## Mean nearest-neighbour distance of PtTeSe (P3m1) as a function of share of Te replaced by S

Question: at which share of Te replaced by S does the mean nearest-neighbour distance of PtTeSe (P3m1) reach 2.54 Å, within 0.01 Å? Answered by calculations with PBE+D3(BJ) in VASP 6.6.1. The admissible settings are 0, 25, 50, 75 and 100 %, and no others.

First run, at 75 %: 2.47 Å. The value is too low. One run does not give the direction, so a second run follows at 100 %: 2.45 Å. Wrong direction. Next run on the other side, at 50 %: 2.49 Å. Continuing in the same direction, to 25 %: 2.54 Å. This is close enough to the target, and the search ends here after four runs.